# Screening crystals of space group P-43m by volume per atom

Goal: among 9 crystals of space group P-43m, one with a volume per atom of 12.59 Å³, within 0.50 Å³. The volume per atom is calculated per candidate with SevenNet-l3i5 in SevenNet. Each candidate's mean atomic mass is already available. The table lists it.

```
candidate  mean atomic mass (u)
Cu4BrN                    58.02
AlIn3As4                  83.89
Al3InAs4                  61.93
GaAl3As4                  56.29
Cu4NF                     47.86
Ga4Sb3P                   84.39
Ga4Sb3As                  89.89
ScIn3N4                   55.68
Ga4Sb3N                   82.27
```

For crystals of space group P-43m, earlier results link a higher mean atomic mass to a larger volume per atom in most cases. The choice of candidates follows this rule. The first candidate is AlIn3As4. Its volume per atom comes out as 28.04 Å³. We need a lower value and therefore a lower mean atomic mass. The next candidate, Cu4NF (47.86 u), yields 12.91 Å³. The result for Cu4NF is 12.91 Å³. This meets the target, and the search is complete.